Target: a volume per atom of 20.37 Å³ for ZnAs (Pbca), within 0.02 Å³. Setting varied: strain along [010] under uniaxial stress. Each run is calculated with PBE in VASP 6.6.1. Runs are available only at the following settings: -1.2, 0, +1.2 and +2.4 %.

A first calculation at -1.2 % gives 20.03 Å³. 0 % is chosen next because the value is too low and stretching a crystal usually gives it more volume. The calculation returns 20.14 Å³. A straight line through the last two runs reaches the target at about +2.5 %. The nearest available setting is +2.4 %, which gives 20.37 Å³. With this result inside the tolerance, the workflow finishes after three runs.